The aim is to find which of 12 films with (001) faces has an ionisation energy of 5.12 eV, within 0.10 eV. The ionisation energy is calculated with r2SCAN in VASP 6.6.1, one candidate at a time.

Earlier calculations give the mean nearest-neighbour distance of each candidate, as listed in the following table.

```
candidate      crystal structure    film  mean nearest-neighbour distance (Å)
RuSe2(001)                  Pa-3   6.0 Å                                2.400
YVO4(001)                 I4_1/a   8.3 Å                                1.816
Al2Ge2O7(001)               C2/c   4.6 Å                                1.690
CaTiO3(001)                 Pnma   8.0 Å                                1.969
PbO2(001)                 rutile   3.4 Å                                2.081
PbF2(001)                   Pnma  11.5 Å                                2.381
La3SiI5(001)                 P-1   9.1 Å                                3.003
NaIO4(001)                I4_1/a  14.7 Å                                1.891
NaBF4(001)                  Cmcm  13.7 Å                                1.548
OsS2(001)                   Pa-3  11.2 Å                                2.254
Al4GeO8(001)                C2/m  22.7 Å                                1.787
AlAs(001)                   Pa-3   3.5 Å                                2.390
```

For films with (001) faces, earlier results show a general trend: where the mean nearest-neighbour distance is larger, the ionisation energy is mostly lower. This trend guides the choice. The first calculation is made for Al2Ge2O7(001) and yields 6.85 eV. Because the last result is too high, the search moves to a crystal with a larger mean nearest-neighbour distance, namely PbO2(001) (2.081 Å). The result is 8.22 eV. With PbO2(001), the result moves away from the target rather than toward it. The mean nearest-neighbour distance is evidently not all that counts, and further candidates are needed. Since the result is above the target, a crystal with a larger mean nearest-neighbour distance is chosen next. This is La3SiI5(001), whose mean nearest-neighbour distance is 3.003 Å, and its result is 3.99 eV. Since the result is below the target, a crystal with a smaller mean nearest-neighbour distance is chosen next. This is RuSe2(001), whose mean nearest-neighbour distance is 2.400 Å, and its result is 5.03 eV. Since this result is within the tolerance of the target value, the search among the candidates is complete.